# Finding the thickness of a film with (110) faces that gives Li2InNi (F-43m) the wanted mean nearest-neighbour distance

This page tracks a search: what thickness of a film with (110) faces brings the mean nearest-neighbour distance of Li2InNi (F-43m) to 2.582 Å, to within 0.001 Å? The calculations use PBEsol in SIESTA 5.4.2. We pick the answer from 4.3, 6.5, 8.7 and 10.8 Å, because those are the only settings we can run.

We start at 6.5 Å and get 2.561 Å.

The value is too low. With only one run we cannot tell the direction, so a second run at 8.7 Å follows and gives 2.579 Å.

We keep going the same way and try 10.8 Å, which gives 2.582 Å.

This meets the target of 2.582 Å within the tolerance, which ends the search after three runs.